We seek the biaxial strain in the (0001) plane that brings the volume per atom of HfWN2 (P-6) to 11.482 Å³, within 0.030 Å³, using PBE calculations in VASP. Given: calculations can be carried out at -2.25, -1.5, -0.75 and 0 % and at no intermediate or further setting.

First result, at 0 %, is 11.664 Å³. The value so far is too high. Since stretching a crystal usually gives it more volume, the next setting is -0.75 %, on the side this indicates. It gives 11.533 Å³.

Not yet at the target, though moving toward it. Run at -1.5 %: 11.405 Å³. The target 11.482 Å³ falls between the results for -1.5 % and -0.75 %, which are adjacent settings. Both miss the tolerance. Closest: -0.75 %, at 11.533 Å³. A straight line between the two results crosses the target near -1.05 %.